Which of 8 crystals that contain magnesium has a lattice thermal conductivity at 300 K of 9.2 W/(m K), within 0.6 W/(m K)? The lattice thermal conductivity at 300 K is calculated for one candidate at a time, with r2SCAN in the unnamed plane-wave code.

Earlier calculations give the Debye temperature of each candidate. The table lists them.

| candidate | structure | elastic Debye temperature (K) |
|---|---|---|
| MgSiO3 | R3c | 1016.32 |
| Mg2ZnCdO4 | P3m1 | 401.41 |
| MgCdSeS | Pmm2 | 237.44 |
| Mg2SnO4 | Pbam | 631.65 |
| Mg2SnO4 | Imma | 582.70 |
| MgO | rock salt | 955.71 |
| MgHg4S5 | I-4m2 | 178.19 |
| MgIn2O4 | spinel | 472.74 |

Earlier results for crystals that contain magnesium show a trend. Those with a higher Debye temperature mostly have a higher lattice thermal conductivity at 300 K. This guides the choice. The first candidate is Mg2SnO4 (Imma). Its lattice thermal conductivity at 300 K comes out at 23.9 W/(m K). That is too high. So a crystal with a lower Debye temperature comes next: Mg2ZnCdO4, whose Debye temperature is 401.41 K. It gives 20.7 W/(m K). Too high. We move to a lower Debye temperature and pick MgHg4S5 (178.19 K). The result is 1.1 W/(m K). The linear estimate is a Debye temperature of about 270.44 K. Nearest among the rest is MgCdSeS, with 237.44 K. Its result is 9.4 W/(m K). Close enough. This is the crystal with a result near 9.2 W/(m K), and no more candidates are needed.